**On the biaxial strain in the (0001) plane required for a prescribed strain normal to the plane of ScInN2 (R3m)**

For ScInN2 (R3m), the biaxial strain in the (0001) plane is sought that yields a strain normal to the plane of -1.07 %, with a tolerance of 0.10 %. Answers are obtained from LDA calculations carried out with CP2K. Runs could be performed exclusively at -1.6, -0.8, +0.8 and +1.6 %, and no intermediate settings were considered.

We begin at -1.6 %, which gives 1.31 %. The current value is too high. As a crystal that is stretched in a plane usually gets thinner across it, the appropriate next setting is -0.8 %, for which the calculation returned 0.66 %. A linear estimate based on the last two runs places the target near +1.33 %. The closest available setting is +1.6 %, which yields -1.31 %. With the target enclosed by the results at -0.8 % and +1.6 %, we proceed to +0.8 %, which lies between them, and obtain -0.66 %. The search concludes without a suitable setting. Between the neighbouring settings +0.8 % and +1.6 % the result passes through the target of -1.07 %, yet neither value is within the tolerance. Of the two, +1.6 % comes closest, with -1.31 %, and a linear estimate places the target at roughly +1.30 %.